# Screening crystals of space group I-42d by their minimum direct gap

Our goal is a minimum direct gap of 2.87 eV, within 0.20 eV, and the candidates are 16 crystals of space group I-42d. Each is calculated separately with r2SCAN using VASP. Before these calculations, the crystal structures had been relaxed with a different method, namely PBEsol. Below, the candidates are listed together with their mean atomic mass, which is already known.

| candidate | mean atomic mass (u) |
|---|---|
| AgInTe2 | 119.5 |
| CuInS2 | 60.6 |
| ZnSnP2 | 61.5 |
| CuBSe2 | 58.1 |
| In2AsP | 83.9 |
| NaPN2 | 20.5 |
| GeSe2 | 76.9 |
| SnO2 | 50.2 |
| CdSnP2 | 73.3 |
| GaInN2 | 53.1 |
| GaAgSe2 | 83.9 |
| SnSe2 | 92.2 |
| MgCdSe2 | 73.7 |
| GaCuTe2 | 97.1 |
| SiO2 | 20.0 |
| SnS2 | 60.9 |

For crystals of space group I-42d, earlier results suggest that the mean atomic mass and the minimum direct gap tend to move in opposite directions: a higher mean atomic mass mostly comes with a smaller minimum direct gap. This guides the choice of candidates.

Taking MgCdSe2 first, we obtain 2.16 eV.

The result falls short of the target. We therefore choose ZnSnP2, with its lower mean atomic mass of 61.5 u, and the calculation gives 1.30 eV.

With ZnSnP2, the value moved away from the target rather than toward it. This shows that the mean atomic mass is not the only factor, and the search goes on. Being below the target, the result points toward a lower mean atomic mass, so we calculate SnO2 (50.2 u) and find 2.85 eV.

With that, the search is over, since this crystal matches the target within the tolerance after three runs.